**Li2CdSiSe4 (I-4): finding the biaxial strain in the (001) plane that gives a chosen volume per atom**

We seek the biaxial strain in the (001) plane at which the volume per atom of Li2CdSiSe4 (I-4) comes to 24.28 Å³, within 0.03 Å³. Each run is a calculation with PBEsol in GPAW. Calculations can be run only at the settings -1.2, 0, +1.2 and +2.4 %.

We begin at +1.2 %. The result is 24.15 Å³.

The current value is too low. Since stretching a crystal usually gives it more volume, the setting should move accordingly. The next run uses +2.4 %. Its value is 24.30 Å³. The tolerance is satisfied. The search therefore ends.